**The formation energy of crystals of space group Cm and the search for a target value**

Among 12 crystals of space group Cm, we search for one with a formation energy of -0.51 eV/atom within 0.07 eV/atom, calculating each candidate separately with MACE-MPA-0+D3(BJ) in MACE 0.3.16.

The volume per atom of each candidate is known from earlier calculations and is listed in the table below.

| candidate | volume per atom (Å³) |
|---|---|
| Zn2AlGa2InO8 | 11.127 |
| Pt2SnSe3S3 | 21.407 |
| ZrHf3Se2S6 | 22.268 |
| In3Sb3Te8Se | 30.217 |
| Al6Se5S | 24.254 |
| NaLi2C3N3O3 | 12.484 |
| Mn2CuAsSe4 | 22.668 |
| Mg2ZrHfTi2O10 | 12.533 |
| Al5InAs6 | 23.566 |
| Bi4TeSe4O | 28.826 |
| GaIn3Se4 | 28.892 |
| BiSb3Se6 | 26.741 |

Among crystals of space group Cm, a larger volume per atom has mostly come with a higher formation energy in earlier results. The search used this to decide which candidate to try.

The first candidate is In3Sb3Te8Se, and its formation energy comes out as -0.23 eV/atom. The value lies above the target. The next candidate, Bi4TeSe4O, has a smaller volume per atom of 28.826 Å³ and gives -0.51 eV/atom. This crystal is therefore the one the search was looking for.